To find the thickness of a film with (100) faces that gives Mn2Sb (P4/nmm) a net spin moment per atom of 2.229 μB (within 0.020 μB), we ran a series of LDA calculations in SIESTA. Before these calculations, all structures had been relaxed with PBEsol. For this question, the choice is limited to 3.9, 5.8, 7.7 and 9.7 Å, since those are the only settings at which runs are possible.

Starting at 5.8 Å, we obtain 2.008 μB. Since the value is too low and one run says nothing about direction, we add a run at 3.9 Å, which yields 2.223 μB. This is acceptably close to the target of 2.229 μB, so the search is complete.